This search looks for the biaxial strain in the (100) plane at which the strain normal to the plane of Ga2In2Te3Se (Fmm2) comes to −0.999 %, within 0.100 %. Each run uses PBE in VASP. Only the values -3, -1.5, +1.5 and +3 % can be sampled in the calculations.

We start at +1.5 %. The result is −0.525 %. The last value was too high. It is known that a crystal that is stretched in a plane usually gets thinner across it. This points to +3 % as the next setting. The run gave −0.935 %. This meets the target of −0.999 % within the tolerance. The search ends.